## Minimum direct gap of crystals of space group Cm and selection of a candidate

A crystal with a minimum direct gap of 4.8 eV, within a tolerance of 0.2 eV, is sought among 16 crystals of space group Cm. Calculations are performed one crystal at a time, with HSE06@PBE in GPAW. The geometries were taken from an earlier relaxation with PBE. The mean atomic mass is known for all candidates, as shown in the table.

| candidate | mean atomic mass (u) |
|---|---|
| Al4GaBN6 | 23 |
| ZnCd2Te3 | 112 |
| Ga3AlN4 | 37 |
| Al2GaBAs4 | 54 |
| Zn3Te2S | 81 |
| AlGa7As7P | 67 |
| AlGaInP3 | 51 |
| Cd6Te5S | 112 |
| Li2TaNbO6 | 38 |
| Al2GaAsP2 | 43 |
| Mg2Cd2TeSe3 | 80 |
| GaInO3 | 47 |
| Ge4SnTe4S | 95 |
| AlGa3SbAs3 | 73 |
| Ga4As3P | 67 |
| HfGeSn2O8 | 51 |

Among crystals of space group Cm, a higher mean atomic mass has mostly been found together with a smaller minimum direct gap in earlier results, and the search is guided accordingly.

The search begins with Al2GaAsP2, giving 2.3 eV.

To bring the value up, the next pick had a lower mean atomic mass. It was Al4GaBN6, whose mean atomic mass was 23 u, and the result was 4.8 eV.

The result lies within the tolerance, and the crystal is taken as the one that was looked for.